## Finding the pressure that gives Al6C3N2 (R-3m) a target density

Using r2SCAN in VASP 6.6.1, the pressure was adjusted from run to run to bring the density of Al6C3N2 (R-3m) to 3.097 g/cm³, within 0.009 g/cm³. The available settings are limited to 0, 3, 6 and 12 GPa.

A first calculation at 0 GPa returns 3.053 g/cm³. The current value is too low, and pressure raises the density. The search therefore continued with 6 GPa, which produced 3.151 g/cm³. From a linear estimate the target should lie at roughly 2.7 GPa. The run is made at 3 GPa, the closest available setting, and returns 3.103 g/cm³. That lies close enough to 3.097 g/cm³, and the search stops after three runs.